For CdO (rock salt), we search for the share of Cd replaced by Mg at which the density equals 5.993 g/cm³ within 0.200 g/cm³. All runs use PET-MAD-S 1.6 in UPET 0.3.1. Only 0, 25, 50, 75 and 100 % are available as settings for the runs.

We start at 100 % and obtain 3.606 g/cm³. Since the first run sits at the end of the range and falls short, the next step goes the only way left. We try 75 % and obtain 4.898 g/cm³.

A straight line through the last two runs reaches the target at about 54 %. The nearest available setting, 50 %, gives 6.065 g/cm³. This matches the target 5.993 g/cm³ within the tolerance, so no further run is needed. The search uses three runs.